The goal here is to find, among 12 crystals that contain titanium, one with a density of states near the Fermi level of 0.259 states/eV per atom, within 0.040 states/eV per atom. Candidates were calculated one after another with WC in GPAW. The candidates are listed below together with their mean atomic mass, which was already available.

| candidate | structure | mean atomic mass (u) |
|---|---|---|
| TiMoSi | half-Heusler | 57 |
| Zr2TiAl | P4/mmm | 64 |
| TiB2 | P6/mmm | 23 |
| TiCu | CsCl type | 56 |
| TiAlCu2 | P4mm | 50 |
| Ti2NbC3 | P-3m1 | 37 |
| ZrTi2C3 | P-3m1 | 37 |
| HfTi2C3 | P-3m1 | 52 |
| TiIr3 | Cu3Au type | 156 |
| TiMoGe4 | P4/mmm | 72 |
| TiTaWMo | Cmm2 | 127 |
| TiGa | P4/nmm | 59 |

The choice is guided by earlier results for crystals that contain titanium. In these, crystals with a higher mean atomic mass mostly also have a higher density of states near the Fermi level.

Starting with TiAlCu2, the calculated density of states near the Fermi level is 0.634 states/eV per atom.

The result lies above the target. We therefore moved to a lower mean atomic mass and tried TiB2 (23 u), which gives 0.137 states/eV per atom.

Too low, so we looked for a higher mean atomic mass. The choice is Ti2NbC3, whose mean atomic mass is 37 u, and the result is 0.278 states/eV per atom.

The search is finished: this is the crystal that was sought, found after three runs.